This search covers 13 crystals that contain phosphorus. The target is an elastic constant C13 of 23.50 GPa, within 2.00 GPa, and each candidate gets its own PET-OMAD-S run in UPET.

Earlier calculations give the mean nearest-neighbour distance of each candidate. They are listed below.

```
candidate	structure	mean nearest-neighbour distance (Å)
Al8AsP7	R3m	2.3724
Mo2AsP	P-6m2	2.4614
SiSnP2	I-42d	2.3838
Ga3In4As2P5	R3m	2.4716
Ga2BP3	P3m1	2.1529
Ag3PS4	I-42m	2.2357
Ga4SbPN2	I-42m	2.1498
BaNaP	P-62m	3.0950
AlB2AsP2	P3m1	2.0659
Na2InCuP2	P-4m2	2.7072
Mg2VGaP4	I-4	2.3397
BaHg2AsP	P4mm	2.7760
CsSn2PCl6	P4/mmm	2.8770
```

In crystals that contain phosphorus, a lower elastic constant C13 mostly goes with a larger mean nearest-neighbour distance, according to earlier results. This guides the search.

First candidate: Ag3PS4, with 56.44 GPa. The value is above the target. We move to a larger mean nearest-neighbour distance and try Ga3In4As2P5 (2.4716 Å), which gives 35.89 GPa. The linear estimate is a mean nearest-neighbour distance of about 2.6138 Å. The closest remaining candidate is Na2InCuP2, at 2.7072 Å, which gives 22.17 GPa. This crystal is the one we were looking for.